Searching crystals of space group P2_1/m for a target band gap

This record asks which of 15 crystals of space group P2_1/m has a band gap of 2.400 eV, to within 0.200 eV. The band gap is calculated for one candidate at a time with PBE in Quantum ESPRESSO.

Values of mean nearest-neighbour distance from earlier calculations are listed for every candidate below.

```
candidate  mean nearest-neighbour distance (Å)
LaYO3                                    2.294
Sc3InN4                                  2.245
HfTiB2                                   2.141
PdPtSi2                                  2.445
BaCSNCl                                  2.016
Si2GeN4                                  1.758
NiPdSi2                                  2.351
LaLuS3                                   2.735
Sn3Te2                                   3.094
FeCo                                     2.431
Ti2SiC                                   2.171
MgGeO2                                   1.940
ZrHfSi2                                  2.601
Ge2SiN4                                  1.789
ZrTiS4                                   2.492
```

For crystals of space group P2_1/m, earlier results link a larger mean nearest-neighbour distance to a smaller band gap in most cases, so candidates were chosen with this in mind.

The search begins with PdPtSi2, whose band gap comes out at 0.000 eV. As the result falls short of the target, the next candidate has a smaller mean nearest-neighbour distance. MgGeO2 (1.940 Å) yields 2.377 eV. As this is close enough to the target of 2.400 eV, no further crystals were examined.